**Adjusting share of Al replaced by Ga to reach a chosen volume per atom in Al4CO4 (Cmc2_1)**

The aim of this search is to find the share of Al replaced by Ga at which the volume per atom of Al4CO4 (Cmc2_1) reaches 14.02 Å³, within 0.07 Å³. Each setting is checked by a calculation with MACE-MPA-0 in MACE. Runs are possible only at the following settings: 0, 37.5, 50, 87.5 and 100 %.

At 50 %, the starting point, the result is 13.23 Å³. As the result is too low and the direction of change is not yet known, the workflow tries 0 % next and obtains 12.59 Å³.

Reversing the direction of the previous step, which proved wrong, the run at 100 % yields 14.06 Å³. This result lies within the tolerance around the target of 14.02 Å³, so the search stops here after three runs. Interpolation between the runs gives about 97.6 % as the setting for exactly 14.02 Å³.